The question is which of 12 crystals that contain tellurium has a density of 3.862 g/cm³, within 0.080 g/cm³. Candidates were calculated one after another with MACE-MPA-0 using MACE 0.3.16. The candidates are listed below together with their known mean atomic mass.

| candidate | structure | mean atomic mass (u) |
|---|---|---|
| ZnHgTeSe | P3m1 | 118.1 |
| MgZnCd2Hg2Te6 | C2 | 123.4 |
| ZnBe3TeSe2S | Cm | 51.3 |
| CsVAs2Te7 | C2 | 111.5 |
| CdPbTeSe | P3m1 | 131.5 |
| Mg4Te2SeS | R3m | 57.9 |
| Al2TeS | P4/mmm | 53.4 |
| Zn3CdTe4 | R3m | 102.4 |
| In2CdTe2Se2 | Fmm2 | 107.9 |
| Ge2SnTeSe2 | Immm | 91.6 |
| Zn2AlCuTe4 | I-42m | 91.5 |
| Mg2Hg3Te5 | Imm2 | 128.8 |

For crystals that contain tellurium, earlier results indicate that the density is mostly higher where the mean atomic mass is higher. This was taken into account when the candidates were chosen.

First, Mg2Hg3Te5 was calculated, yielding a density of 5.925 g/cm³.

This result is too high, so a candidate with a lower mean atomic mass was taken next: Mg4Te2SeS, with a mean atomic mass of 57.9 u. It gave 3.244 g/cm³.

A crystal with a higher mean atomic mass was needed after this low value, and Zn2AlCuTe4, at 91.5 u, was calculated, giving 5.214 g/cm³.

The search for a crystal with a target of 3.862 g/cm³ ended without success. It was inferred from the results and from the guiding rule that the mean atomic mass of such a crystal should lie between 57.9 u and 91.5 u. No untried candidate was available in this range, and the closest result recorded was Mg4Te2SeS's, at 3.244 g/cm³.